The question is which of 12 crystals that contain barium has a formation energy of −3.102 eV/atom, within 0.080 eV/atom. I calculated candidates one at a time using MACE-MPA-0 in MACE 0.3.16. For each candidate, the mean nearest-neighbour distance from earlier calculations is as follows.

```
candidate,structure,mean nearest-neighbour distance (Å)
BaLi2S2,P-3m1,2.5796
BaTiSi3O9,P-6c2,1.7407
Ba2ZrHfAg4O8,P-1,2.1495
Ba3ZnP2Te,P4/mmm,2.8665
Ba2Cu2O3,C2/m,2.0178
Ba2ZnCdSe2O2,Pm,2.3659
BaMgBiCl,P4/nmm,2.7674
Ba3PN,Pm-3m,2.9157
Ba2ZrNbO6,Fm-3m,2.2549
Ba2TaPbO6,P4/mmm,2.2580
Ba2LaSbO6,R-3,2.2194
Ba4SrSn5O15,P4/mmm,2.2512
```

I chose the next candidate using a trend from earlier results for crystals that contain barium: where the mean nearest-neighbour distance is larger, the formation energy is mostly higher as well.

I began with Ba2LaSbO6 and got −2.777 eV/atom. That is too high, so next is a crystal with a smaller mean nearest-neighbour distance: Ba2Cu2O3, with 2.0178 Å. It gives −1.770 eV/atom. Ba2Cu2O3 broke the rule of thumb, moving away from the target, so mean nearest-neighbour distance is only a rough guide. The search continued. Since the result is above the target, I picked BaTiSi3O9, with a smaller mean nearest-neighbour distance of 1.7407 Å. Its result is −3.110 eV/atom. That matches the target of −3.102 eV/atom within the tolerance, so this crystal is the one, found after three runs.